The goal was to find, among 12 crystals of space group P3m1, a crystal with an elastic constant C12 of 62.9 GPa, give or take 6.0 GPa. Candidates were calculated one by one with PET-OMat-S in UPET.

Earlier calculations had already given the volume per atom of each candidate, as listed below.

| candidate | volume per atom (Å³) |
|---|---|
| V4MoAs4C | 14.060 |
| Y2AlInN4 | 15.898 |
| Ta2W3MoN6 | 12.323 |
| Ga3InP4 | 22.242 |
| CaMg2AsP | 22.762 |
| MgCd2Se2S | 21.823 |
| AlGaAuP3 | 21.116 |
| MnFeCo9Pt | 11.552 |
| NbWSi2C4 | 12.052 |
| CuBiTe2 | 33.453 |
| GaB2SbN2 | 11.971 |
| Ge3Pb2C3 | 17.601 |

This rule held for crystals of space group P3m1 in earlier results: those with a larger volume per atom mostly had a lower elastic constant C12. It shaped the order of the search.

The calculation for Ga3InP4, the first candidate, gave 45.0 GPa. Too low, and the search moved to a smaller volume per atom, choosing AlGaAuP3 (21.116 Å³), which gave 56.6 GPa. Since the value was below the target, Ge3Pb2C3 was tried next, with a smaller volume per atom of 17.601 Å³. The result was 58.8 GPa. The match was close enough to 62.9 GPa, and the search among the crystals ended with this one.